Calculations with PBEsol in the unnamed plane-wave code were used to find the pressure at which HgO2 (Pa-3) has a maximum zone-centre phonon frequency without LO shift of 811 cm⁻¹, within 3 cm⁻¹. Runs can only be carried out at the following settings: 0, 5, 10 and 15 GPa.

The search was started at 0 GPa, where 789 cm⁻¹ was obtained. Since the first run already used an extreme setting and its value came out too low, the search could only continue in one direction. The next run was made at 10 GPa, which gave 829 cm⁻¹. By a linear estimate through the last two runs, about 5.5 GPa would be needed. At 5 GPa, the nearest setting available, 810 cm⁻¹ was obtained. The target of 811 cm⁻¹ is met within the tolerance, so no further runs were needed.